## Finding the right biaxial strain in the (0001) plane for a target strain normal to the plane of LaYAl2O6 (R32)

For LaYAl2O6 (R32), which biaxial strain in the (0001) plane brings the strain normal to the plane to 0.6 %, give or take 0.1 %? We find out by running PET-MAD-S 1.6 in UPET. In this set of calculations, runs are possible at -2, -1, +1 and +2 % and nowhere in between.

Starting at -1 %, we obtain 0.4 %.

The current value is too low. From physics, a crystal that is stretched in a plane usually gets thinner across it, so the search moves on to -2 %. The result is 0.9 %.

Neither -2 % nor -1 % gives a result within the tolerance, although the target of 0.6 % lies between them. Of the two, -1 % comes closest with 0.4 %. Drawing a straight line between the two results, we would reach the target at about -1.4 %.